For Mg2C (antifluorite), where does the band gap hit 0.276 eV, to within 0.030 eV, as we vary the thickness of a film with (110) faces? We find out with PBEsol in the unnamed plane-wave code. Keep in mind, though, that runs are possible at 3.8, 7.7, 11.5 and 15.3 Å and nowhere in between.

First we try 11.5 Å. That gives 0.519 eV.

That is too high, and from a single run we can't tell which way to move, so the second run goes at 15.3 Å. It gives 0.644 eV.

That step went the wrong way, so the next run is at 7.7 Å on the other side, giving 0.277 eV.

This lands close enough to 0.276 eV, so we are done after three runs.